### Setting the volume per atom of InCu3Ag2Sn2 (Pm) by varying the pressure

The aim is the pressure at which InCu3Ag2Sn2 (Pm) has a volume per atom of 17.15 Å³, to within 0.04 Å³. Calculations use r2SCAN in VASP 6.6.1. The choice is limited to 0, 1.5, 3 and 4.5 GPa, since calculations are possible at these settings and at no others.

A first run at 0 GPa yields 17.99 Å³.

It is known that pressure lowers the volume per atom. Because the current value is too high, the next run used 1.5 GPa and obtained 17.68 Å³.

Drawing a straight line through the last two results puts the target near 4.1 GPa. The run at 4.5 GPa, the nearest setting, gives 17.17 Å³.

That result is within the tolerance, and the search stops after three runs.